**Screening crystals that contain germanium by minimum direct gap**

Our search covers 12 crystals that contain germanium. The target is a minimum direct gap of 0.357 eV with a tolerance of 0.080 eV. Each step is one calculation with LDA in VASP 6.6.1. We start from values found in earlier calculations. The following table gives the formation energy for each candidate.

```
candidate          formation energy (eV/atom)
TiGe2O6 (C222)                          -2.33
TiGe3C4 (P3m1)                           0.30
Si3Ge3N8 (R3)                           -0.85
Zn2SiGeN4 (P2_1)                        -0.81
SiGeO4 (Pmn2_1)                         -2.60
OsGe (P2_13)                             0.07
TaInGe2O6 (Fm-3m)                       -1.75
GeSnO3 (Amm2)                           -1.58
SiGeSnO6 (P2)                           -2.15
MgGe2O4 (Imma)                          -2.14
SiGeSn2O8 (I-4)                         -2.22
In2Ge2O7 (C2/m)                         -1.98
```

Earlier results for crystals that contain germanium show that those with a higher formation energy mostly have a smaller minimum direct gap. We use this to guide the choice.

The first candidate is SiGeSnO6, which gives 2.946 eV. We are above the target, so the next crystal should have a higher formation energy. OsGe fits, with 0.07 eV/atom, and gives 0.374 eV. That value is near enough to the target, and we stop here with this crystal.